Here we want to know what strain along [001] under uniaxial stress brings the volume per atom of BP (zinc blende) to 11.70 Å³, within a tolerance of 0.01 Å³. Each step is a calculation with r2SCAN using VASP. Keep in mind that runs can only be done at the following settings: 0, +0.8, +1.6 and +2.4 %.

Starting at 0 %, the result is 11.64 Å³. So far the value is too low. Since stretching a crystal usually gives it more volume, the next setting should lie on the side this points to, so we try +1.6 %. It gives 11.76 Å³.

Using a straight line through the two latest results, the estimate is about +0.80 %. The closest setting we can use is +0.8 %, and it yields 11.70 Å³. Since this lies within the tolerance, no further runs are needed.

The table below lists every run described above, in the order in which it was made.

```
strain (%),volume per atom (Å³)
0,11.64
1.6,11.76
0.8,11.70
```